I want to know at what biaxial strain in the (0001) plane the effective hole mass of Ca5ZnO6 (P-6m2) comes to 3.46 mₑ, within 0.05 mₑ, and I determine this from PBE+D3 calculations run in VASP 6.6.1. Structural relaxation was done separately, with r2SCAN, before the calculations reported here. The settings open to me are -1.5, 0, +1.5 and +3 %. Nothing in between can be run.

My first setting was -1.5 %, which gives 3.92 mₑ. The first run was at the end of the setting range, and its value was too high. With only one direction left, I moved to 0 %, which gave 3.57 mₑ. The direction was right, but the step was too short. The next run is at +3 %, with 3.14 mₑ. Since the target falls between the values at 0 % and +3 %, I chose +1.5 %, which lies between them, and got 3.33 mₑ. I have to report that none of the settings fits. 0 % and +1.5 % are neighbours and bracket 3.46 mₑ, but both are outside tolerance. Of the two, 0 % is closer at 3.57 mₑ. A linear estimate between them gives about +0.7 %.